The minimum direct gap of ZnSnO3 (R3c) should come to 1.178 eV, within 0.005 eV. Runs with PW91 in GPAW search for the biaxial strain in the (0001) plane that gives it. Structures come from an earlier relaxation with PBE. Runs are possible only at -3.6, -2.4, -1.2 and 0 %.

The first run, at 0 %, gives 1.082 eV.

The opening run took the outermost setting and fell short of the target. This leaves a single direction open. Moving to -1.2 % gives 1.134 eV.

A straight line through the last two runs reaches the target at about -2.2 %. The nearest available setting, -2.4 %, gives 1.167 eV.

Moving further in the same direction, to -3.6 %, gives 1.179 eV.

That is close enough to the target of 1.178 eV, and the search stops after four runs.